The question is which of 12 crystals that contain gallium reaches a shear modulus of 38 GPa, within 2 GPa. We answer it by calculating one candidate after the other with SevenNet-l3i5+D3(BJ) in SevenNet.

For each candidate, the table lists the volume per atom from earlier calculations.

\begin{tabular}{lrr}
\hline
candidate & structure & volume per atom (Å³) \\
\hline
AlGaAg2S4 & I-4 & 21.1 \\
AlGaIn6N8 & Pm & 14.5 \\
Ga3In2As4N & R3m & 22.5 \\
Al5Ga2InSb4As4 & P1 & 26.9 \\
Ga2InSb3 & P6\_3mc & 30.5 \\
GaInTe2 & P-6m2 & 32.5 \\
Y2Al3GaIn2O12 & R3 & 11.2 \\
AlGa2InSbAs3 & Cm & 25.9 \\
Al2GaIn3Sb6 & Cm & 31.8 \\
GaIn3Se3S & P3m1 & 27.7 \\
Al4GaAsP4 & I-4 & 20.7 \\
ScGaIn2O6 & P-3m1 & 12.4 \\
\hline
\end{tabular}

To choose the next candidate, we use a trend seen in earlier results for crystals that contain gallium: where the volume per atom is larger, the shear modulus is mostly lower. Our first candidate, GaInTe2, has a shear modulus of 11 GPa. Too low, then, and so the next candidate should have a smaller volume per atom. We take Ga3In2As4N (22.5 Å³) and find 22 GPa. The result is below the target. We therefore try AlGaIn6N8, with a smaller volume per atom of 14.5 Å³, and obtain 56 GPa. A linear estimate from the last two results points to a volume per atom of about 18.7 Å³. Of those left, Al4GaAsP4 is nearest at 20.7 Å³. It gives 39 GPa. The search is finished, since this crystal comes close enough to 38 GPa. It took four runs.